This section records a search among 13 films with (110) faces that contain tellurium for one with an ionisation energy of 4.0 eV, within 0.1 eV. Each candidate was calculated in turn with PBEsol in VASP.

Earlier calculations give the mean nearest-neighbour distance of all candidates, as listed below.

| candidate | crystal structure | film | mean nearest-neighbour distance (Å) |
|---|---|---|---|
| WSnTe2S2(110) | Imm2 | 5.4 Å | 2.4913 |
| BaTe(110) | rock salt | 9.8 Å | 3.3628 |
| HgTe(110) | – | 12 Å, Te at the surface | 2.7788 |
| MgTe(110) | rock salt | 4.2 Å | 2.7236 |
| PbTe(110) | rock salt | 13.7 Å | 3.0653 |
| Sn4Pb2Te3Se3(110) | P2/m | 7.6 Å | 2.8279 |
| ZnCdTe2(110) | – | 9 Å, Te at the surface | 2.6420 |
| Hg5Te2S3(110) | – | 10 Å, Te at the surface | 2.5492 |
| Hg5Te3Se2(110) | – | 12 Å, Se at the surface | 2.7091 |
| Cs2Te(110) | Pnma | 9.7 Å | 3.6698 |
| Cd3TeSe2(110) | Cmc2_1 | 4.3 Å | 2.6012 |
| Pb3TeSe2(110) | P2/m | 11.4 Å | 2.9178 |
| BeTe(110) | zinc blende | 11.9 Å | 2.3974 |

For films with (110) faces that contain tellurium, earlier results indicate that a larger mean nearest-neighbour distance mostly goes with a smaller value of ionisation energy, and I chose the candidates with this in mind.

For the first candidate, Sn4Pb2Te3Se3(110), the ionisation energy is 4.9 eV. Too high, so I looked for a larger mean nearest-neighbour distance and took PbTe(110) (3.0653 Å). The result is 4.7 eV. That is too high, so I turned next to a crystal with a larger mean nearest-neighbour distance: BaTe(110), whose mean nearest-neighbour distance is 3.3628 Å. It gives 4.0 eV. So this is the crystal that the search was meant to find, reached after three runs.